The question is which of 13 films that contain tellurium reaches a minimum direct gap of 1.492 eV within 0.080 eV. Each candidate gets its own PBEsol calculation in VASP. Earlier calculations give the following mean nearest-neighbour distance for the candidates:

| candidate | crystal structure | film | mean nearest-neighbour distance (Å) |
|---|---|---|---|
| Sc2TeSe2(100) | I-4m2 | 4.1 Å | 2.593 |
| BeTe(110) | zinc blende | 6.0 Å | 2.382 |
| ZnHg4Te5(11-20) | R3m | 4.5 Å | 2.693 |
| Zn5TeSe2S2(11-20) | R3m | 4.0 Å | 2.324 |
| CaPbTe2(11-20) | R-3m | 4.5 Å | 2.994 |
| SnPb4Te4Se(11-20) | R3m | 6.8 Å | 2.893 |
| Pb3Te2Se(10-10) | P-3m1 | 7.8 Å | 2.960 |
| TeO2(010) | P2_12_12_1 | 7.4 Å | 1.891 |
| ZnTe(10-10) | P6_3mc | 3.7 Å | 2.559 |
| NaSbTeSe(11-20) | R3m | 4.2 Å | 2.687 |
| Sb2Te2Se(010) | C2/m | 4.2 Å | 2.661 |
| HfTeO(11-20) | P3m1 | 3.5 Å | 2.200 |
| MgHgTeSe(11-20) | R3m | 11.1 Å | 2.654 |

Among films that contain tellurium, a larger mean nearest-neighbour distance has mostly gone with a smaller minimum direct gap in earlier results, so I let that guide which candidate to try.

My first calculation is for NaSbTeSe(11-20). The result is 1.772 eV. To bring the value down I go to a larger mean nearest-neighbour distance: SnPb4Te4Se(11-20) at 2.893 Å gives 0.510 eV. Drawing a straight line through the two most recent results, the target corresponds to a mean nearest-neighbour distance of roughly 2.733 Å. Of the candidates left, ZnHg4Te5(11-20) (2.693 Å) is nearest, and its result is 1.449 eV. This is the crystal I was looking for.